Calculations with UPET at the PET-OMat-S level were used to find the biaxial strain in the (001) plane for which the volume per atom of FeNi6Pt (P4/mmm) lies within 0.03 Å³ of 11.26 Å³. Only a fixed set of settings could be run, namely -4.5, -3, -1.5 and 0 %.

At 0 %, the first calculation yielded 11.56 Å³. It is known that stretching a crystal usually gives it more volume. Because the current value was too high, this pointed to -1.5 % as the next setting, and the run there gave 11.41 Å³. A straight line through the last two runs reaches the target at about -3.0 %. The nearest available setting is -3 %, and it gave 11.24 Å³. Since this value lies within the tolerance, no further runs were needed, and the search took three runs in total.